There are 9 crystals of three elements to choose from. We want one with a volume per atom of 15.07 Å³, give or take 0.50 Å³. We calculate one candidate at a time with PBE+U in VASP 6.6.1. The table below gives the known mean atomic mass of every candidate.

<table>
<tr><th>candidate</th><th>structure</th><th>mean atomic mass (u)</th></tr>
<tr><td>V5Bi3O14</td><td>Cm</td><td>50</td></tr>
<tr><td>V2Bi2O7</td><td>Fd-3m</td><td>57</td></tr>
<tr><td>GdZrBi4</td><td>Pnnm</td><td>181</td></tr>
<tr><td>CrInO3</td><td>R3c</td><td>43</td></tr>
<tr><td>Ni5MoO8</td><td>C2/m</td><td>37</td></tr>
<tr><td>GdIr2Si</td><td>Pnma</td><td>142</td></tr>
<tr><td>Eu3Ir3Sb4</td><td>I-43d</td><td>152</td></tr>
<tr><td>Gd3NiGe2</td><td>Pnma</td><td>113</td></tr>
<tr><td>GdCo9Ge4</td><td>I4/mcm</td><td>70</td></tr>
</table>

I used a trend from earlier results for crystals of three elements. In these, a higher mean atomic mass mostly comes with a larger volume per atom.

Our first candidate is Gd3NiGe2, with a calculated volume per atom of 23.25 Å³. Since the result is too high, we look for a lower mean atomic mass. V5Bi3O14 has 50 u. Its result is 15.93 Å³. Fitting a straight line to the last two results, we expect the target at a mean atomic mass of about 43 u. The best match left is CrInO3, with 43 u. This gives 11.50 Å³. The search ends here without a match. From the results so far and the search rule, the wanted crystal should have a mean atomic mass between 43 u and 50 u. None of the untried candidates has a mean atomic mass in this range. The closest result was that of V5Bi3O14, with 15.93 Å³.